The aim is to find the thickness of a film with (0001) faces at which the band gap of AlGaO3 (R-3) equals 3.821 eV to within 0.010 eV. Calculations were performed with PBE in SIESTA. The structures used in these calculations had previously been relaxed with PBEsol. Calculations are available only at 4.4, 8.8, 13.3 and 17.7 Å.

The search starts at 4.4 Å, with a result of 2.951 eV. An end setting was used first and its value is too low. Only one side is left to search, and 8.8 Å comes next, with 3.778 eV. The previous change moved the value toward the target without reaching it. Continuing in the same direction, the run at 13.3 Å gives 3.823 eV. With this result inside the tolerance, the search is complete. It required three runs.